**The biaxial strain in the (001) plane at which Fe3NiPt (P4mm) reaches a target density**

The question here is which biaxial strain in the (001) plane sets the density of Fe3NiPt (P4mm) to 11.72 g/cm³, within 0.01 g/cm³, and we answer it with PBEsol calculations in VASP. Only the settings -1.6, -0.8, 0, +0.8 and +1.6 % are open to calculation.

At +1.6 %, the first run yields 11.54 g/cm³. The value so far is too low. Since stretching a crystal usually lowers its density, the next run moves to 0 %, which gives 11.66 g/cm³. Drawing a straight line through the last two results, we expect the target at about −0.80 %. The nearest setting, −0.8 %, yields 11.72 g/cm³. The value falls within the tolerance, and the search concludes here.